The biaxial strain in the (010) plane at which the minimum direct gap of GeSn3O4 (P2_1) reaches 2.146 eV, within 0.006 eV, is sought by calculations with HSE06@PBE in GPAW. Before these calculations, the structures were relaxed with rev-vdW-DF2. Calculations can be carried out at -3, -2, -1 and 0 % and at no other settings.

A first run is made at -3 % and gives 2.107 eV.

The first run was made at one end of the available settings, and its value was too low. Only settings on one side remain, so -2 % was run next. It gave 2.149 eV. The result is close enough to 2.146 eV, so the search is ended. In total, two runs were made.